Among 12 crystals that contain tin, the aim was to find one with an effective electron mass of 0.37 mₑ, within 0.03 mₑ. Each candidate was calculated separately with rev-vdW-DF2 in VASP 6.6.1.

The following table gives the band gap of the candidates, which had been calculated earlier.

| candidate | structure | band gap (eV) |
|---|---|---|
| Sn3SO6 | P2_1/m | 2.311 |
| Ge7SnSe6S2 | Pm | 0.591 |
| SnPbO2 | Pma2 | 1.537 |
| Sn2SeS | P2_1/m | 0.625 |
| SnPbBr4 | C2/m | 2.048 |
| HfPt2SnS8 | P2/m | 0.704 |
| PtSn2Se2S4 | P-3m1 | 0.304 |
| SrSnO2 | P4mm | 1.088 |
| GeSnO3 | C2/m | 0.782 |
| Mg4SnTeSe4 | R3m | 0.498 |
| Sn3SO6 | Cmcm | 2.467 |
| SnPbI6 | R3 | 0.550 |

The choice was guided by earlier results for crystals that contain tin, in which a larger band gap was mostly found together with a larger effective electron mass. The first calculation was for Ge7SnSe6S2, and the result was 0.24 mₑ. Because the result was too low, the search turned to a larger band gap. SrSnO2, with a band gap of 1.088 eV, gave 0.38 mₑ. The search finished with SrSnO2, whose result of 0.38 mₑ met the target after two runs.